For ScInN2 (R3m), the biaxial strain in the (0001) plane is sought at which the in-plane stress equals -4.46 GPa to within 0.40 GPa. The runs were made in VASP with PBEsol. The choice of setting is confined to -1.6, -0.8, +0.8 and +1.6 %, as runs cannot be performed anywhere else.

A first run was made at +0.8 %, giving 2.13 GPa. The value obtained so far is too high. Since more stretching needs more tensile stress, the next run is made with -0.8 %, which gives -2.22 GPa. The linear estimate based on the last two runs is about -1.62 %. Since -1.6 % is the nearest available setting, it was chosen, giving -4.53 GPa. The value is accepted, since it falls within the tolerance of the target. The search ends after three runs.

All runs described above are listed below in the order in which they were carried out.

| strain (%) | in-plane stress (GPa) |
|---|---|
| 0.8 | 2.13 |
| -0.8 | -2.22 |
| -1.6 | -4.53 |